My aim was to find the pressure for which the minimum direct gap of AlN (wurtzite) comes to 6.5 eV with an accuracy of 0.1 eV. I did this with G0W0@PBE in ABINIT 10.8.3. All structures were taken from an earlier relaxation with PBEsol. The settings available to me were 0, 5, 10, 15 and 20 GPa, and no others.

I began with a run at 5 GPa, which gave 5.9 eV. The value was below the target, but with only one run I did not know in which direction to change the setting. I therefore tried 0 GPa next and got 5.7 eV. The straight line through the two most recent points meets the target at about 20.0 GPa, so I chose 20 GPa as the nearest possible setting. This gave 6.5 eV. The result is within the tolerance, which ended the search after three runs.